We wanted to find the shear strain between [100] and [001] at which the minimum direct gap of Cu2ZnSnSe4 (I-4) came to 0.78 eV, within 0.01 eV, and answered this with HSE06 calculations in VASP. All crystal structures had been relaxed beforehand with r2SCAN. The available settings were 0, +1.5, +3 and +4.5 %, and no calculations were made between or beyond them.

The first run, at 0 %, gave 0.80 eV. With the first run at the end of the available range and its result too high, every remaining candidate lay on one side. We took +3 % next and obtained 0.74 eV. According to a straight line through the two latest points, the target lay near +1.0 %. A run at +1.5 %, as close to this as possible, gave 0.78 eV. The value was within the tolerance of the target, which ended the search.